## Finding the pressure at which FePt (P4/mmm) reaches a wanted maximum atomic spin moment

I want the pressure at which FePt (P4/mmm) has a maximum atomic spin moment of 2.923 μB, to within 0.008 μB. To find it, I run WC calculations in Quantum ESPRESSO 7.5. I took the crystal structures from earlier relaxations with PBE. For the calculations, I am limited to 0, 5, 10 and 20 GPa.

A first run at 0 GPa yields 3.012 μB. Starting from the extreme setting gave a value that is too high, so I move inward to 10 GPa. The result is 2.928 μB. With this I have met the target of 2.923 μB after two runs.